Matching a wanted surface energy among films with (110) faces that contain antimony

The task: find among 13 films with (110) faces that contain antimony one whose surface energy is 0.921 J/m², within 0.050 J/m². I worked through the candidates one at a time with MACE-MPA-0 in MACE 0.3.16. Earlier calculations already give the mean nearest-neighbour distance of each candidate, and I have collected them in the table below.

```
candidate,crystal structure,film,mean nearest-neighbour distance (Å)
TaFeSb(110),half-Heusler,18.9 Å,2.5219
InSb(110),zinc blende,4.7 Å,2.8257
AlSb(110),zinc blende,6.6 Å,2.6588
ZnSnSb2(110),I-42d,8.9 Å,2.6994
GaSb(110),zinc blende,6.5 Å,2.6422
MnCoSb4(110),P2/m,8.6 Å,2.5204
NbRuSb(110),half-Heusler,4.4 Å,2.5801
VFeSb(110),half-Heusler,10.2 Å,2.4205
BaSrPt2Sb6(110),Amm2,8.0 Å,2.8150
Li2PtSb(110),F-43m,9.0 Å,2.6406
Ga2SbP(110),Pmn2_1,10.7 Å,2.4310
SnSb(110),rock salt,12.9 Å,2.9590
Li3Sb(110),Fm-3m,6.9 Å,2.7277
```

Earlier results for films with (110) faces that contain antimony show that those with a larger mean nearest-neighbour distance mostly have a lower surface energy, and I used this to guide my choice. I began with ZnSnSb2(110) and got 0.372 J/m². The result is below the target, so I picked Ga2SbP(110), whose mean nearest-neighbour distance is smaller at 2.4310 Å. It gives 0.385 J/m². Falling short of the target, I turned to a crystal with a smaller mean nearest-neighbour distance, VFeSb(110) at 2.4205 Å. It gives 1.267 J/m². After three runs, the search ends without a match. Going by the results so far and the rule I used to steer the search, the crystal I was after should have a mean nearest-neighbour distance between 2.4205 Å and 2.4310 Å. Yet none of the candidates I had not tried falls in that range. The closest I came was VFeSb(110), at 1.267 J/m².